Search over pressure for a target mean nearest-neighbour distance of SnS (rock salt)

Runs with MACE-MPA-0 in MACE were carried out on SnS (rock salt) to find the pressure that gives a mean nearest-neighbour distance of 2.904 Å, within 0.003 Å. Calculations can be carried out only at the following settings: 0, 1.5, 3 and 4.5 GPa.

A first run was made at 3 GPa, giving 2.885 Å.
The value obtained so far is too low. Since pressure usually brings the atoms closer together, the next run is made with 1.5 GPa, which gives 2.906 Å.
This agrees with the target of 2.904 Å within the tolerance. The search is therefore completed, after two runs.